### Selection of a crystal with a required electron affinity from films that contain sulfur

This entry records the search for a crystal, among 15 films that contain sulfur, with an electron affinity of 4.604 eV, within 0.100 eV. The electron affinity is calculated with r2SCAN in the unnamed code, one candidate at a time.

For each candidate, the band gap is available from earlier work and appears in the table below.

```json
[
  {"candidate": "In3BiS6(010)", "crystal structure": "P2_1/m", "film": "5.8 Å", "band gap (eV)": 0.913},
  {"candidate": "Al2CS(11-20)", "crystal structure": "R3m", "film": "3.5 Å", "band gap (eV)": 2.287},
  {"candidate": "Li2SO4(001)", "crystal structure": "P2_1/c", "film": "7.9 Å", "band gap (eV)": 6.549},
  {"candidate": "Zn4TeSe2S(100)", "crystal structure": "I-42m", "film": "14.2 Å", "band gap (eV)": 1.032},
  {"candidate": "Hg2SeS(11-20)", "crystal structure": "P3m1", "film": "8.5 Å", "band gap (eV)": 1.067},
  {"candidate": "Cd5TeSeS3(11-20)", "crystal structure": "R3m", "film": "8.5 Å", "band gap (eV)": 1.802},
  {"candidate": "CuSbS2(100)", "crystal structure": "Pnma", "film": "12.0 Å", "band gap (eV)": 0.311},
  {"candidate": "InAgS2(010)", "crystal structure": "Pna2_1", "film": "12.3 Å", "band gap (eV)": 1.451},
  {"candidate": "LaSO(110)", "crystal structure": "Cmce", "film": "13.4 Å", "band gap (eV)": 2.070},
  {"candidate": "Sc2TeS2(010)", "crystal structure": "Immm", "film": "7.6 Å", "band gap (eV)": 1.461},
  {"candidate": "MgZn4S5(100)", "crystal structure": "Imm2", "film": "5.7 Å", "band gap (eV)": 3.083},
  {"candidate": "MgHgS2(010)", "crystal structure": "Cm", "film": "10.3 Å", "band gap (eV)": 2.044},
  {"candidate": "SiS2(110)", "crystal structure": "I-42d", "film": "9.7 Å", "band gap (eV)": 2.800},
  {"candidate": "Li2S(110)", "crystal structure": "antifluorite", "film": "8.1 Å", "band gap (eV)": 4.132},
  {"candidate": "Pb3Se2S(010)", "crystal structure": "Immm", "film": "12.1 Å", "band gap (eV)": 1.478}
]
```

In earlier results for films that contain sulfur, those with a larger band gap have, for the most part, a smaller electron affinity. The selection of candidates takes this into account.

Calculated first, Pb3Se2S(010) gives an electron affinity of 3.155 eV. With the value too low, CuSbS2(100) is chosen next for its smaller band gap of 0.311 eV. The calculation returns 4.791 eV. From the last two results, a linear estimate suggests a band gap of about 0.444 eV. The nearest candidate still available is In3BiS6(010), with a band gap of 0.913 eV. It returns 4.812 eV. The result for In3BiS6(010) moved away from the target, contrary to the rule of thumb, which shows that the band gap alone does not decide the outcome. The search continues. With the value too high, Hg2SeS(11-20) is chosen next for its larger band gap of 1.067 eV. The calculation returns 4.617 eV. This crystal therefore meets the target of 4.604 eV within the tolerance and is the one sought.